Using LDA in GPAW, we calculate the band gap of one candidate after another from 17 crystals that contain hafnium until one comes within 0.200 eV of 4.045 eV. Before these calculations, the structures were relaxed with r2SCAN.

The table below gives the mean atomic mass of each candidate, which is known in advance.

| candidate | structure | mean atomic mass (u) |
|---|---|---|
| ZrHfRu2N4 | P2/m | 66 |
| NaLaHfSnO6 | I-4 | 56 |
| HfPbN2 | P4/nmm | 103 |
| Hf2VWC4 | C2/m | 80 |
| Sr3HfTi2O9 | P4/mmm | 45 |
| HfSi3Se8 | C2/m | 75 |
| Hf2SiGeO8 | I-4m2 | 49 |
| Ba2ZrHfO6 | Fm-3m | 64 |
| Zr3HfS8 | Cmmm | 59 |
| Ba2HfPbO6 | P4/mmm | 76 |
| Ba2ZrHfO6 | P4/mmm | 64 |
| HfO2 | rutile | 70 |
| HfTiTe4 | Cmmm | 123 |
| HfSi2GeO8 | Pm | 36 |
| BaSrZrHfO6 | P2/m | 59 |
| SrHfAl2O6 | R32 | 42 |
| HfTiBr6 | Fm-3m | 88 |

For crystals that contain hafnium, previous results indicate that the band gap is mostly smaller where the mean atomic mass is higher. The search makes use of this when choosing the next crystal.

Starting with Ba2ZrHfO6 (Fm-3m), we obtain a band gap of 3.234 eV.

The result is below the target. We therefore move to a lower mean atomic mass and take NaLaHfSnO6 (56 u), which gives 3.982 eV.

This meets the target: NaLaHfSnO6 gives 3.982 eV, found after two runs.